For Ta3Al5 (Pmmm), the question was which biaxial strain in the (001) plane would bring the strain normal to the plane to -2.006 %, within 0.200 %. Runs with PET-OMat-S in UPET 0.3.1 were made to settle it. Only -2, -1, +1 and +2 % were open to calculation, so the answer had to be chosen from among these values.

We began at +1 % and obtained -0.988 %. At this stage the value was too high. It is known that a crystal that is stretched in a plane usually gets thinner across it. The search therefore continued with +2 %, and the result was -2.055 %. This was within the tolerance of the target, and the search ended after two runs. By interpolation, the setting for exactly -2.006 % was about +1.95 %.